# The ionisation energy across films that contain chlorine and the crystal closest to a target

We are looking among 11 films that contain chlorine for one with an ionisation energy of 7.09 eV, give or take 0.09 eV. Each candidate is calculated separately with HSE06@PBE in GPAW. Before these calculations, the structures had been relaxed with r2SCAN.

Earlier calculations give the band gap of each candidate. The table below lists them.

```
candidate       crystal structure    film  band gap (eV)
Ba2PCl(11-20)                R-3m   6.9 Å           1.23
ZrBN2Cl(100)                I-4m2   5.9 Å           3.37
Li2HCl(11-20)                R-3m  15.0 Å           4.69
CsClO3(11-20)                 R3m   9.5 Å           6.60
CaBrCl(110)                  P2/m  14.2 Å           5.89
CsGeCl3(11-20)                R3m   3.9 Å           4.35
BaCSNCl(010)               P2_1/m   4.6 Å           5.36
CsTlICl(110)                 P4mm  13.7 Å           3.69
LiCl(110)               rock salt  14.3 Å           6.40
YClO(100)                  P4/nmm   5.8 Å           5.37
CdHClO(11-20)              P6_3mc   5.5 Å           4.42
```

Among films that contain chlorine, a larger band gap has mostly gone with a higher ionisation energy in earlier results. That guides which candidate we try. First up is Li2HCl(11-20), which gives 6.24 eV. Too low. We move to a larger band gap and take YClO(100), with 5.37 eV, which gives 7.13 eV. So this crystal is the one we were looking for.